Target: an effective electron mass of 0.97 mₑ, within 0.03 mₑ. Candidates: 12 crystals of space group P3m1. Each is calculated in turn with PBE, using PySCF 2.15.1. Each candidate's band gap, as found in earlier calculations, is given in the table.

| candidate | band gap (eV) |
|---|---|
| LiAuCl2 | 1.22 |
| ScAl2GaN4 | 2.92 |
| AlInB2N4 | 0.68 |
| GdScO3 | 3.46 |
| Zn3CdTe4 | 0.83 |
| Al2GaInN4 | 1.21 |
| LuScO3 | 3.52 |
| YAl2GaN4 | 2.10 |
| ScBiO3 | 1.19 |
| Si3PbC4 | 0.50 |
| LiAgCl2 | 2.32 |
| ScInO3 | 1.98 |

In earlier results for crystals of space group P3m1, band gaps and effective electron masses mostly rise together. A larger band gap thus suggests a larger effective electron mass. The search starts with ScInO3, which gives 0.33 mₑ. Since the value is too low, the next candidate has a larger band gap: LuScO3, with 3.52 eV. Result: 1.03 mₑ. Drawing a straight line through the last two results gives a band gap of about 3.39 eV. The closest remaining crystal is GdScO3, at 3.46 eV, with 0.96 mₑ. With this result the target 0.97 mₑ is met, and this crystal is the answer.